**Finding a crystal with a wanted volume per atom among crystals that contain fluorine**

Which of 13 crystals that contain fluorine has a volume per atom of 18.5 Å³, within 0.4 Å³? To find out, I calculated the volume per atom of the candidates one at a time with SevenNet-0+D3(BJ) in SevenNet. Each candidate's mean atomic mass, known in advance, is given below:

```
candidate  structure  mean atomic mass (u)
CsNaF2          R-3m                 48.47
NaTlF2          R-3m                 66.34
BaSnF4        P4/nmm                 55.34
Sc2Br3F3          R3                 48.33
BaPbF4        P4/nmm                 70.09
KNaF2           R-3m                 25.02
RbNaF2          R-3m                 36.61
Na5Li3F8      I4/mmm                 17.98
SrIF          P4/nmm                 77.84
LiInF4          Pbcn                 32.96
BiF5            I4/m                 50.66
BaSrF4          R-3m                 50.16
Rb2MnF4       I4/mmm                 43.12
```

Earlier results for crystals that contain fluorine show that those with a higher mean atomic mass mostly have a larger volume per atom. I used this to guide the choice of candidates.

For Sc2Br3F3, the first candidate, the result was 22.9 Å³. This value is too high. A lower mean atomic mass was called for, so I chose LiInF4, at 32.96 u, which gave 12.0 Å³. A linear estimate from the last two results gives a mean atomic mass of about 42.13 u. The closest remaining candidate is Rb2MnF4, with 43.12 u, which gave 18.2 Å³. The search can stop here, as this crystal matches the target value, 18.5 Å³.